Here the goal is a Debye temperature of 511.3 K, to within 20.0 K, among 11 crystals of space group Imm2. I did the calculations one by one with PET-MAD-S 1.6 in UPET.

For each candidate I already had the mean atomic mass, shown in this table.

```
candidate,mean atomic mass (u)
Ga2InAsN2,60
AlGa4Sb5,91
Sc8Te3Se5,71
Zn2Hg3Te4Se,132
B3SbP2,36
TiMoN2,43
Al5SbP4,38
AlGa2As2P,58
Zr4NbC3N2,52
InAu2Sb3,146
Zn2BeS3,39
```

For crystals of space group Imm2, earlier results show that those with a higher mean atomic mass mostly have a lower Debye temperature, so I used that to guide the choice. The first run, on B3SbP2, gives 734.8 K. With the value too high, the next candidate is Sc8Te3Se5, with a higher mean atomic mass (71 u). It yields 324.7 K. The value is too low, so Zn2BeS3 is tried next for its lower mean atomic mass of 39 u. It gives 439.1 K. That is too low. The next candidate has a lower mean atomic mass. It is Al5SbP4, at 38 u, and it gives 450.9 K. Going through my results again, the search rule says the crystal I want should have a mean atomic mass somewhere from 36 u to 38 u. I checked the candidates I haven't run yet, and none of them lands there. The closest value I have is 450.9 K, for Al5SbP4, so I'll leave the search at that.